Finding the biaxial strain in the (010) plane that gives MgTiGeO5 (Amm2) a chosen mean nearest-neighbour distance

Using PBEsol in the unnamed plane-wave code, we look for the biaxial strain in the (010) plane that brings the mean nearest-neighbour distance of MgTiGeO5 (Amm2) to 1.8867 Å, with a tolerance of 0.0007 Å. The available settings are limited to -1.2, 0, +1.2 and +2.4 %.

Our first try is at 0 %, which gives 1.8820 Å. Our current value is too low, and stretching a crystal usually moves its atoms apart. The search therefore moves to +2.4 %, which gives 1.8905 Å. Drawing a straight line through the last two results, we expect the target near +1.3 %. We take the closest available setting, +1.2 %, and get 1.8865 Å. This is close enough to the target, and no further runs are needed.